Which of 13 crystals of space group P3m1 has a maximum zone-centre phonon frequency without LO shift of 718.3 cm⁻¹, to within 20.0 cm⁻¹? We calculate the maximum zone-centre phonon frequency without LO shift one candidate at a time with PET-OMAD-S+D3(BJ) in UPET.

For guidance, the table below gives the known mean atomic mass of each candidate.

\begin{tabular}{lr}
\hline
candidate & mean atomic mass (u) \\
\hline
Zn3Te2S & 81 \\
MgCdPI & 74 \\
Ga2InAs3 & 80 \\
Mg6TeSe3S2 & 48 \\
Zn2BrN & 56 \\
ScGa5N6 & 40 \\
GaInN2 & 53 \\
MgCdHgS3 & 72 \\
Al2Ga5InS8 & 48 \\
Ga6As5P & 69 \\
ZnCdSe2 & 84 \\
Zn2PCl & 49 \\
Sc2AlInN4 & 36 \\
\hline
\end{tabular}

Among crystals of space group P3m1, a higher mean atomic mass has in earlier results mostly gone with a lower maximum zone-centre phonon frequency without LO shift, and we use this to pick the next candidate.

The search begins with Zn2PCl. Its calculated maximum zone-centre phonon frequency without LO shift is 381.0 cm⁻¹. Too low, so we pick a lower mean atomic mass. For ScGa5N6, with 40 u, we get 727.4 cm⁻¹. This is the crystal we were after, which ends the search after two runs.